Goal: among 11 crystals of space group R3, one with a band gap of 3.7 eV, within 0.1 eV. Candidates run one by one with HSE06@PBE in GPAW. Structures were relaxed beforehand with r2SCAN. Mean atomic mass, already known, for each candidate:

| candidate | mean atomic mass (u) |
|---|---|
| K6NbSbSe8 | 67.6 |
| YAl3O6 | 26.6 |
| KNaSb2O6 | 40.2 |
| AlGa2InO6 | 37.7 |
| MgCdSn2O6 | 47.0 |
| Si5Ge2SnC4 | 37.7 |
| K6TaNbSe8 | 71.3 |
| CsCdAs3O6 | 51.5 |
| Cd2SiGeO6 | 42.2 |
| TaNbAg2O6 | 58.6 |
| Cd3SeS2 | 80.1 |

For crystals of space group R3, earlier results link a higher mean atomic mass mostly to a smaller band gap, which guides the next choice. Run 1 is K6TaNbSe8, with band gap at 2.9 eV. The value lies below the target, and a candidate with a lower mean atomic mass is taken: K6NbSbSe8 (67.6 u), which gives 2.4 eV. Against the rule of thumb, K6NbSbSe8 lies further from the target. Mean atomic mass is not the whole story. Continuing. To bring the value up, CsCdAs3O6 is chosen (mean atomic mass 51.5 u, lower). Result: 3.8 eV. That meets the target. The search ends with this crystal after three runs.